Adjusting biaxial strain in the (001) plane to reach a chosen minimum direct gap in Al4AsP3 (P-4m2)

Goal for Al4AsP3 (P-4m2): find the biaxial strain in the (001) plane that gives a minimum direct gap of 1.50 eV, to within 0.01 eV. Runs are done in VASP at the PBE level. We can set up runs at 0, +0.75, +1.5 and +2.25 % and at no other setting.

First run at 0 %: 1.52 eV.

With the first run at the end of the range and the result too high, the search can only go one way. +0.75 % comes next and gives 1.50 eV. This meets the target of 1.50 eV. Search ends.